## Searching crystals that contain nitrogen for a target effective electron mass

The question is which of 9 crystals that contain nitrogen has an effective electron mass of 0.174 mₑ, within 0.020 mₑ. The effective electron mass is calculated with LDA in Quantum ESPRESSO, one candidate at a time. The table below lists the band gap of every candidate, taken from earlier calculations.

| candidate | band gap (eV) |
|---|---|
| CaMg2PN (P4/mmm) | 0.328 |
| Zn4Si3GeN8 (P1) | 3.292 |
| Sc2AlInN4 (R-3m) | 1.289 |
| Sn3N4 (I-43d) | 0.368 |
| GeSn5N8 (Pm) | 0.425 |
| CuPN2 (I-42d) | 1.851 |
| YScIn2N4 (P2/m) | 1.820 |
| KLi2BN2 (I4/mmm) | 3.519 |
| InBN2 (P-4m2) | 0.909 |

Among crystals that contain nitrogen, a larger band gap mostly goes with a larger effective electron mass, according to earlier results. The search uses this trend to pick the next candidate. The first candidate is GeSn5N8, with an effective electron mass of 0.127 mₑ. This is too low, so a crystal with a larger band gap is next: InBN2, with 0.909 eV. It gives 0.184 mₑ. This is the crystal sought, and the search ends.